Which biaxial strain in the (0001) plane gives MoSeS (P-6m2) an effective electron mass of 0.676 mₑ? The tolerance is 0.005 mₑ. Runs with PBE+D3(BJ) in VASP 6.6.1 settle this. The permitted settings are -0.75, 0, +0.75 and +1.5 %. Runs at other settings are not possible.

A first calculation at 0 % yields 0.662 mₑ. The target is higher. With one run only, the way to go is unclear. The next run is at -0.75 %. It gives 0.624 mₑ.

The value moved away from the target. A run at +0.75 %, on the other side, is made next. Its result is 0.688 mₑ. The results for 0 % and +0.75 % straddle 0.676 mₑ. The two settings are neighbours, so no setting lies between them. Neither result is close enough. The closest setting is +0.75 %, with a value of 0.688 mₑ. The target would be reached at about +0.40 % on a straight line.